For PtSnSe2S2 (single layer), we look for the biaxial strain in its plane that gives a film height of 2.880 Å (within 0.006 Å). Calculations with PBE in GPAW will tell us. The answer must come from the settings we can actually run. Those are -1.2, 0, +1.2 and +2.4 %, and only those.

First try: 0 %. This gives 2.918 Å. That is too high. One run does not tell us which way to go. So we make a second run, at +1.2 %. It gives 2.879 Å. That is within the tolerance, so the search ends.